Search over pressure for the target shear modulus of Te (P3_121)

This search looks for the pressure at which the shear modulus of Te (P3_121) comes to 18.59 GPa, within 0.50 GPa, using r2SCAN in VASP. For this question, the workflow performs runs at 0, 0.5, 1, 1.5 and 2 GPa and at no intermediate setting.

The first run, at 0 GPa, gives 11.31 GPa. An extreme setting gives the first value, and that value is too low. The search therefore continues on the one remaining side with 1 GPa, which returns 16.33 GPa. From a linear estimate on the last two points, the target lies at about 1.45 GPa. The run at the nearest setting, 1.5 GPa, gives 18.64 GPa. The target of 18.59 GPa is met within the tolerance, so no further run is needed.